The question is simple to state: what share of Al replaced by Ga gives BaAl2O4 (P6_322) a band gap of 4.352 eV, to within 0.040 eV? Calculations with r2SCAN in the unnamed plane-wave code provide the answer. For this question, I am limited to 0, 25, 50, 75 and 100 %.

The first run, at 100 %, gives 3.719 eV. At the extreme setting I started from, the result was too low. With just one direction left open, 50 % is next, and it gives 4.178 eV.

From the last two runs, a straight line suggests about 31 %. I take 25 %, the nearest available setting, which gives 4.338 eV. The result is close enough to the target, so I end the search after three runs.

I collect every run described above in the following table, in the order in which they were made.

| share replaced (%) | band gap (eV) |
|---|---|
| 100 | 3.719 |
| 50 | 4.178 |
| 25 | 4.338 |